Using GPAW 26.7.0 at the r2SCAN level, we search for the pressure at which the minimum direct gap of Zn2Al3InO8 (R-3m) equals 3.74 eV within 0.02 eV. Calculations could be carried out only at 0, 4, 8 and 12 GPa.

At 0 GPa, the first result is 3.63 eV. A result that is too low at the outermost setting leaves only one direction open. The subsequent run therefore used 8 GPa, for which the value was 3.85 eV.

From a linear estimate through the last two points, the target is expected near 4.0 GPa. We therefore run at 4 GPa, the closest available setting, and obtain 3.75 eV. This falls within the tolerance, and the search is accordingly concluded.

The runs described above are listed below in the order in which they were carried out.

```
pressure (GPa)  minimum direct gap (eV)
0                                  3.63
8                                  3.85
4                                  3.75
```